# Finding the biaxial strain in the (0001) plane that gives SiGe2 (P3m1) a chosen density

For SiGe2 (P3m1), the density should reach 4.135 g/cm³, within 0.010 g/cm³. The biaxial strain in the (0001) plane needed is found with rev-vdW-DF2 in CP2K 2026.2. The choice is limited to 0, +1.5, +3 and +4.5 %, since runs are possible only there.

The search starts at 0 %, which gives 4.239 g/cm³.

The value so far is too high. Since stretching a crystal usually lowers its density, the next setting is +3 %, which gives 4.038 g/cm³.

Through the last two results, a straight line meets the target at about +1.6 %, so the next run is at +1.5 %. It gives 4.135 g/cm³.

That is close enough to 4.135 g/cm³. The search needed three runs in all.

The complete set of runs, in chronological order, is given in the table.

\begin{tabular}{lr}
\hline
strain (\%) & density (g/cm³) \\
\hline
0 & 4.239 \\
3 & 4.038 \\
1.5 & 4.135 \\
\hline
\end{tabular}